Among 11 crystals of space group P4/mmm, a crystal with a degree of spin polarisation near the Fermi level of 21 %, within 3 %, was sought. Candidates were calculated one after another with revPBE in GPAW. The crystal structures had been relaxed beforehand with PBEsol. The known values of mean atomic mass for the candidates were:

<table>
<tr><th>candidate</th><th>mean atomic mass (u)</th></tr>
<tr><td>CoNiW2</td><td>121.3</td></tr>
<tr><td>Sr2VSbO6</td><td>44.4</td></tr>
<tr><td>MnCo6Pt</td><td>75.5</td></tr>
<tr><td>NiPt</td><td>126.9</td></tr>
<tr><td>Fe2CoNi</td><td>57.3</td></tr>
<tr><td>FePd</td><td>81.1</td></tr>
<tr><td>YTiAl2O6</td><td>28.7</td></tr>
<tr><td>BaZrFe2O6</td><td>43.6</td></tr>
<tr><td>FeCo6Pt</td><td>75.6</td></tr>
<tr><td>FeCo3</td><td>58.2</td></tr>
<tr><td>MnPt</td><td>125.0</td></tr>
</table>

For crystals of space group P4/mmm, earlier results showed that the degree of spin polarisation near the Fermi level was mostly lower where the mean atomic mass was higher. The search made use of this.

Calculation began with Sr2VSbO6, whose degree of spin polarisation near the Fermi level came out at 79 %. This was too high, so a crystal with a higher mean atomic mass came next: CoNiW2, with 121.3 u. It gave 1 %. A result that low called for a lower mean atomic mass. The next candidate, FeCo6Pt, with a mean atomic mass of 75.6 u, gave 66 %. The result exceeded the target, and FePd, whose mean atomic mass was 81.1 u, was chosen for its higher mean atomic mass. It gave 57 %. The search ended without a match. From the results so far and the rule that guided the search, the wanted crystal was expected to have a mean atomic mass between 81.1 u and 121.3 u, but none of the untried candidates fell in that range. The closest result was that of CoNiW2, at 1 %.